I looked for the biaxial strain in the (001) plane that gives BeCl2 (Ibam) a minimum direct gap of 7.524 eV, allowing 0.005 eV either way. The calculations use r2SCAN+D3(BJ) in the unnamed plane-wave code. The available runs cover 0, +1.2, +2.4 and +3.6 % and nothing in between.

My first calculation is at 0 %. It gives 7.332 eV. My first run used a setting at one end of the available range, and the value came out too low. That left only the settings on one side. I ran +2.4 % next, and it gave 7.510 eV. That moved toward the target without reaching it. Next is +3.6 %, further on, which gives 7.523 eV. That is within the tolerance, so I ended the search here after three runs.

Each run discussed in this entry appears in the following table, in the order it was made.

```json
[
  {"strain (%)": 0, "minimum direct gap (eV)": 7.332},
  {"strain (%)": 2.4, "minimum direct gap (eV)": 7.510},
  {"strain (%)": 3.6, "minimum direct gap (eV)": 7.523}
]
```